# Selection of a crystal of prescribed maximum zone-centre phonon frequency without LO shift from crystals that contain copper

The target is a maximum zone-centre phonon frequency without LO shift of 238.8 cm⁻¹ ± 9.0 cm⁻¹. Among 15 crystals that contain copper, candidates are calculated one by one using PBEsol (unnamed code). The following table lists the known mean atomic mass of each candidate.

```
candidate,structure,mean atomic mass (u)
Al2CuRu,P4/mmm,54.6
CuAu2Sn3,P-3m1,135.6
AlCuAg2,I-4m2,76.6
Ga5CuSe8,F-43m,74.6
BaCuGe3,I4mm,83.8
AlCu2Ag,P-6m2,65.5
In2CuAsS2,I-4m2,72.0
TaCuW2,P4mm,153.0
Cu2HgPbTe4,I-42m,130.7
CuBC4N4,P-43m,17.8
Cu2AgRh,Heusler,84.5
CsY2CuS4,Cmcm,62.8
InCu3,Cu3Au type,76.4
CuAgGe2,P-3m1,79.2
ScAlCu2SeS3,P1,46.8
```

The selection is guided by earlier results for crystals that contain copper: in these, the maximum zone-centre phonon frequency without LO shift mostly falls as the mean atomic mass rises.

The first candidate, CuAu2Sn3, gives a maximum zone-centre phonon frequency without LO shift of 211.2 cm⁻¹. The value falls short of the target. Cu2HgPbTe4, whose mean atomic mass is lower at 130.7 u, is calculated next. It gives 178.4 cm⁻¹. Contrary to the rule, the result for Cu2HgPbTe4 is further from the target. Mean atomic mass therefore does not fully control the result. Since we are below the target, we move to a lower mean atomic mass. Cu2AgRh, at 84.5 u, gives 216.5 cm⁻¹. A linear estimate in mean atomic mass gives about 57.5 u. The best match left is Al2CuRu (54.6 u), with 412.9 cm⁻¹. From a linear fit to the last two results, the target corresponds to a mean atomic mass near 81.1 u. CuAgGe2, at 79.2 u, is calculated next: 219.7 cm⁻¹. A straight line through the last two results places the target at a mean atomic mass of about 76.8 u. The closest remaining candidate is AlCuAg2 (76.6 u), which gives 235.7 cm⁻¹. This crystal meets the criterion. The search ends after six runs.